### Matching the minimum direct gap to a target across crystals that contain tungsten

Task: among 13 crystals that contain tungsten, find one with a minimum direct gap of 2.161 eV ± 0.090 eV. Each candidate is calculated separately with LDA in SIESTA. The calculations use structures relaxed previously with PBEsol.

The table gives the known mean atomic mass of every candidate.

| candidate | structure | mean atomic mass (u) |
|---|---|---|
| ZnWO4 | P2/c | 52.20 |
| Sr2MgWO6 | I4/m | 47.94 |
| WO3 | P-42_1m | 57.96 |
| Na6WSiO8 | P2 | 29.87 |
| WO3 | P4/ncc | 57.96 |
| WPbS4 | I4_1/a | 86.55 |
| CdWF6 | R-3 | 51.28 |
| W3MoO12 | Pmm2 | 52.47 |
| LiGaW2O8 | P2/c | 47.69 |
| HfWO5 | I4mm | 63.19 |
| WSe3 | P4/mbm | 105.19 |
| In6WO12 | R-3 | 56.04 |
| CsNbWO6 | Imma | 56.18 |

Earlier results for crystals that contain tungsten show that those with a higher mean atomic mass mostly have a smaller minimum direct gap. This guides the choice of candidates. The first candidate is Na6WSiO8, with a minimum direct gap of 2.948 eV. The result is above the target. We move to a higher mean atomic mass and take LiGaW2O8 (47.69 u), which gives 3.065 eV. With LiGaW2O8 the result moved the wrong way, which shows that the mean atomic mass does not account for everything. Since that is too high, HfWO5, with a higher mean atomic mass of 63.19 u, is next. Result: 1.317 eV. Linear estimate: mean atomic mass ≈ 55.71 u. Closest remaining candidate: In6WO12, at 56.04 u. Result: 2.145 eV. This crystal matches the target value 2.161 eV, so the search stops after four runs.